Target: a uniaxial stress of -4.735 GPa within 0.600 GPa for W3Mo (P2/m). Variable: strain along [100] under uniaxial stress. Calculations: PBEsol, GPAW. Restriction: the setting is limited to -1.5, -0.75, +0.75 and +1.5 %.

The first run is at -1.5 % and gives -5.771 GPa. The value is too low. Given that more stretching needs more tensile stress, the appropriate next setting is +0.75 %. The run with +0.75 % gives 2.733 GPa.

Target bracketed by -1.5 % and +0.75 %. Next: -0.75 %, giving -2.857 GPa. The target -4.735 GPa falls between the results for -1.5 % and -0.75 %, which are adjacent settings. Both miss the tolerance. Closest: -1.5 %, at -5.771 GPa. A straight line between the two results crosses the target near -1.23 %.